# Finding the biaxial strain in its plane that gives BiSb3Te3S3 (single layer) a target band gap

Problem: find the biaxial strain in its plane for which the band gap of BiSb3Te3S3 (single layer) is 0.69 eV, within 0.02 eV. Method: calculations with PBE, carried out in SIESTA 5.4.2. Runs are possible at 0, +1.5, +3 and +6 % and at no other setting.

A first run is made at 0 %, and it gives 0.80 eV. Next comes +3 %, which gives 0.57 eV. It is chosen because the first run, made at the extreme setting, gave a value that was too high, so only settings on the opposite side are left to try.

The linear estimate from the last two runs is about +1.4 %. The closest setting we can use is +1.5 %, and there the result is 0.70 eV. This meets the target of 0.69 eV within the tolerance, and the search ends.